Which of the crystals of space group P3m1 has the wanted band gap

Using PBE0 in the unnamed code, we calculate the band gap of 14 crystals of space group P3m1 one at a time until one lies within 0.200 eV of 4.162 eV. These calculations start from structures relaxed with PBEsol.

The following table gives the known mean atomic mass for each candidate.

<table>
<tr><th>candidate</th><th>mean atomic mass (u)</th></tr>
<tr><td>GaInAs2</td><td>83.60</td></tr>
<tr><td>AlGaIn4N6</td><td>53.34</td></tr>
<tr><td>AlGaIn4P6</td><td>61.82</td></tr>
<tr><td>Al6Sb3As2P</td><td>59.00</td></tr>
<tr><td>Ga2InAs3</td><td>79.84</td></tr>
<tr><td>AlGaIn4As6</td><td>83.79</td></tr>
<tr><td>HfSiSn2O8</td><td>47.67</td></tr>
<tr><td>YScInN3</td><td>48.45</td></tr>
<tr><td>Al3SbAs2</td><td>58.76</td></tr>
<tr><td>MgZnO2</td><td>30.42</td></tr>
<tr><td>ScInN2</td><td>46.95</td></tr>
<tr><td>Si3SnC4</td><td>31.38</td></tr>
<tr><td>Ga3As2P</td><td>65.00</td></tr>
<tr><td>TiSiSn2O8</td><td>36.78</td></tr>
</table>

Within crystals of space group P3m1, earlier results show that the band gap is mostly smaller when the mean atomic mass is higher. Candidates are chosen with this in mind.

1. We start with Al3SbAs2 and obtain a band gap of 2.018 eV.
2. This is too low, so the next candidate has a lower mean atomic mass: Si3SnC4, with 31.38 u. It gives 2.645 eV.
3. The result falls short of the target. We pick a crystal with a lower mean atomic mass, MgZnO2 at 30.42 u, and obtain 4.224 eV.

The search ends with this crystal, which meets the target after three runs.